# A survey of crystals of space group Pm for a prescribed maximum zone-centre phonon frequency without LO shift

The aim here is to identify, among 16 crystals of space group Pm, a crystal whose maximum zone-centre phonon frequency without LO shift equals 253.8 cm⁻¹ within 20.0 cm⁻¹. Candidates are calculated one after another with PET-OMat-S in UPET 0.3.1.

The candidates, together with their mean nearest-neighbour distances from earlier calculations, are listed below.

| candidate | mean nearest-neighbour distance (Å) |
|---|---|
| Ti2Co3PtSi2 | 2.389 |
| VNi3Si3Ge | 2.350 |
| ZrNiPt2Ge4 | 2.513 |
| MnFe4Pd3Pt2 | 2.666 |
| FeCo2PtB4 | 1.983 |
| AlIn2AsN2 | 2.148 |
| In3BN4 | 1.873 |
| NiIrSiGe | 2.398 |
| Nb2GaCoS2 | 2.346 |
| Cs3KAg2As2 | 3.127 |
| Ti3Al2Ni3 | 2.539 |
| W4Si7Ge | 2.609 |
| ZrHfTa2Si4 | 2.556 |
| GaIn3Sb2AsP | 2.600 |
| Co2PtIrSi4 | 2.322 |
| Ta3MoSi4 | 2.527 |

In earlier results for crystals of space group Pm, the mean nearest-neighbour distance and the maximum zone-centre phonon frequency without LO shift mostly move in opposite directions, those with a larger mean nearest-neighbour distance having a lower maximum zone-centre phonon frequency without LO shift. This serves as a guide to the choice. The first calculation, for GaIn3Sb2AsP, gives a maximum zone-centre phonon frequency without LO shift of 299.8 cm⁻¹. Being too high, this value points to a crystal with a larger mean nearest-neighbour distance. MnFe4Pd3Pt2, with 2.666 Å, is calculated next and gives 235.8 cm⁻¹. With this value, the crystal meets the target of 253.8 cm⁻¹ and the search is complete after two runs.